## Biaxial strain in the (001) plane as a handle on the density of LuIn3 (Cu3Au type)

The goal is a density of 9.534 g/cm³, within 0.020 g/cm³, for LuIn3 (Cu3Au type). The setting to adjust is the biaxial strain in the (001) plane, and each run uses PBEsol in GPAW. You may choose from -3.6, -2.4, -1.2 and 0 %, and no other settings are possible.

The first run, at 0 %, gives 9.400 g/cm³.

So far the result is too low, and it is known that stretching a crystal usually lowers its density. The search therefore continues with −1.2 % and obtains 9.533 g/cm³.

The target of 9.534 g/cm³ is now met within the tolerance, and the search is complete.